The question addressed here is which of 14 crystals that contain aluminium has a band gap of 2.74 eV, within 0.10 eV. The band gap is calculated with PBE in the unnamed code, one candidate at a time.

The table below gives, for each candidate, the volume per atom from earlier calculations.

```
candidate,volume per atom (Å³)
Li2ScAlO4 (P-3m1),11.37
Al2In6SbN7 (Cm),16.49
Al2Sb6PN7 (Cm),17.22
V2Al (P4_2/mnm),13.98
TiAl2 (I4/mmm),16.28
AlW2N3 (P3m1),11.48
YAlGaN3 (Cc),13.09
Al5GaAs6 (P31m),23.53
AlGa2B3P6 (Cm),16.13
ScAl2GaO6 (P2_1/c),10.13
Li3Al2Pd3 (Pmm2),14.37
AlGaAg2Te4 (I-4),31.54
ScAl3Ga2N6 (C2/m),9.40
LaAl2BiO6 (R32),11.13
```

Among crystals that contain aluminium, a larger volume per atom has mostly gone with a smaller band gap in earlier results, and the search makes use of this. A first calculation for Al5GaAs6 yields 1.35 eV. As the value falls short of the target, the next candidate is chosen with a smaller volume per atom. This is Al2Sb6PN7 (17.22 Å³), which yields 0.00 eV. The result for Al2Sb6PN7 does not follow the rule of thumb, as it moved away from the target. The volume per atom is therefore not all that matters, and the search is continued. Since the value is too low, a candidate with a smaller volume per atom follows, namely ScAl3Ga2N6 with 9.40 Å³. The calculation gives 2.79 eV. This crystal is therefore the one sought, and the search ends.